# A target change in volume per atom among point defects in crystals that contain oxygen

Which of these 10 point defects in crystals that contain oxygen has a change in volume per atom of 1.407 %, within 0.200 %? We find out by calculating one candidate after another with MACE-MPA-0 in MACE. Here is the distance to the site's neighbours of each candidate, known from earlier calculations:

| candidate | crystal structure | defect | mean distance to neighbours (Å) |
|---|---|---|---|
| MgSiO3 | R-3 | Sn-doped, cell of 70 atoms | 2.343 |
| Al2O3 | R3m | P-doped, cell of 35 atoms | 2.263 |
| MgZnSi2O6 | R3 | Ge-doped, cell of 40 atoms | 1.911 |
| ScTaO4 | P2/c | 12.5% Ir | 1.995 |
| PbO2 | Pa-3 | Se-doped, cell of 24 atoms | 2.718 |
| V2AlO4 | I4_1/amd | Fe-doped, cell of 28 atoms | 2.181 |
| LiTaO3 | R3c | P-doped, cell of 40 atoms | 2.396 |
| MgRh2O4 | spinel | Zn-doped, cell of 28 atoms | 2.037 |
| AlGaIn2O6 | P-6m2 | Si-doped, cell of 40 atoms | 1.783 |
| KTaO3 | cubic perovskite | 4.17% N | 1.986 |

For point defects in crystals that contain oxygen, earlier results point one way: a larger distance to the site's neighbours mostly comes with a larger change in volume per atom. The choice of candidate follows this. Starting with Sn-doped MgSiO3, we get a change in volume per atom of 2.507 %. Above target. Next is P-doped Al2O3, with a smaller distance to the site's neighbours of 2.263 Å. Result: 6.612 %. P-doped Al2O3 went the wrong way, against the rule of thumb. The distance to the site's neighbours does not decide everything. We continue. Since that is too high, we pick a crystal with a smaller distance to the site's neighbours, namely Ge-doped MgZnSi2O6 at 1.911 Å. It gives 1.381 %. So this is the crystal we were looking for.